The task is to find which of 10 crystals that contain nitrogen has a band gap of 3.521 eV, within 0.100 eV. The band gap is calculated for one candidate at a time, with RPBE in PySCF. The crystal structures had been relaxed beforehand with a different method, PBEsol. The following list gives the known mean atomic mass for all candidates.

| candidate | mean atomic mass (u) |
|---|---|
| Si3N4 (P6_3/m) | 20.04 |
| Sc5AlN6 (P2/m) | 27.98 |
| ZrMoN2 (P4/mmm) | 53.80 |
| Ga2PN (P4/mmm) | 46.11 |
| AlGaIn2N4 (P3m1) | 47.80 |
| Pr3InN (Pm-3m) | 110.31 |
| AlGaAsN (P3m1) | 46.41 |
| Si2GeN4 (Cc) | 26.40 |
| AlGaInN3 (P3m1) | 42.26 |
| Lu3InN (Pm-3m) | 130.75 |

Among crystals that contain nitrogen, a higher mean atomic mass has mostly gone together with a smaller band gap in earlier results. This trend, which we apply only within crystals that contain nitrogen, guides our choice. Lu3InN is calculated first, and its band gap is 0.000 eV. That is too low, so the next candidate should have a lower mean atomic mass: ZrMoN2, with 53.80 u, which gives 0.000 eV. The result is too low, so we pick Si3N4, which has a lower mean atomic mass of 20.04 u. Its calculation gives 4.289 eV. The linear estimate from the last two results is a mean atomic mass of roughly 26.09 u. Among those left, Si2GeN4, at 26.40 u, is nearest, and its calculation gives 3.575 eV. This crystal satisfies the target of 3.521 eV, which ends the search.